Finding the biaxial strain in the (0001) plane at which W2Mo2TeS7 (P3m1) reaches a target mean nearest-neighbour distance

For W2Mo2TeS7 (P3m1), which biaxial strain in the (0001) plane brings the mean nearest-neighbour distance to 2.428 Å? We accept a result within 0.001 Å. Calculations are done with PET-OMAD-S+D3(BJ), using UPET. Only 0, +0.75, +1.5 and +2.25 % can be used as settings.

First run: 0 %. Result: 2.413 Å.

The value so far is too low. Since stretching a crystal usually moves its atoms apart, the next setting is +0.75 %. It gives 2.418 Å.

From the last two runs, a linear estimate gives about +2.25 %. The closest setting we can use is +2.25 %. This gives 2.428 Å.

That is close enough to 2.428 Å. We stop here.